The search described below seeks the pressure at which LiCoSeO (R3m) has a lattice parameter c of 16.468 Å, within 0.050 Å, with every run done with PBEsol in Quantum ESPRESSO. Runs are available at 0, 1.5, 3, 4.5 and 6 GPa and at no other settings, which means the setting in question can only be one of these.

Starting at 0 GPa, the calculation gives 17.311 Å. It is known that pressure usually shortens the lattice parameters. With the current value too high, this pointed the search toward 3 GPa, and the run there gave 16.667 Å. A straight line through the last two runs reaches the target at about 3.9 GPa, so the nearest available setting, 4.5 GPa, is taken next and gives 16.461 Å. This satisfies the tolerance, and the search is complete.